This search looks among 9 crystals that contain platinum for one whose maximum atomic spin moment is 1.5 μB within 0.1 μB, calculating candidates one by one with WC in Quantum ESPRESSO 7.5. The calculations start from structures that had already been relaxed with PBEsol.

The density of states near the Fermi level of each candidate is known from earlier calculations and is listed in the following table.

| candidate | DOS within 0.2 eV of the Fermi level (states/eV per atom) |
|---|---|
| Ni3Pt (R-3m) | 1.566 |
| Fe5Co4Pt (P4/mmm) | 0.709 |
| CoNiPtRu (P4mm) | 1.232 |
| FePt (P4/mmm) | 0.633 |
| Fe6NiPt (P4/mmm) | 0.921 |
| Fe2CoPt (Cmmm) | 0.886 |
| Ni3Pt (Cmmm) | 1.616 |
| CoCuPtRu (P4mm) | 0.904 |
| FeNiPt (Imm2) | 0.815 |

Earlier results for crystals that contain platinum show that those with a higher density of states near the Fermi level mostly have a smaller maximum atomic spin moment, and this guided the choice of candidates.

The search starts with FeNiPt, for which the maximum atomic spin moment is 2.9 μB. The value exceeds the target, so the next candidate has a higher density of states near the Fermi level. This is CoNiPtRu, with 1.232 states/eV per atom, and it gives 1.2 μB. With the result too low, the search moves to Fe6NiPt, whose density of states near the Fermi level of 0.921 states/eV per atom is lower, and obtains 2.7 μB. The guiding rule, applied to the results gathered so far, narrows the density of states near the Fermi level of the wanted crystal to the range from 0.921 states/eV per atom to 1.232 states/eV per atom. None of the candidates left to try falls within it, so the screening stops short of its aim, the nearest value being the 1.2 μB found for CoNiPtRu.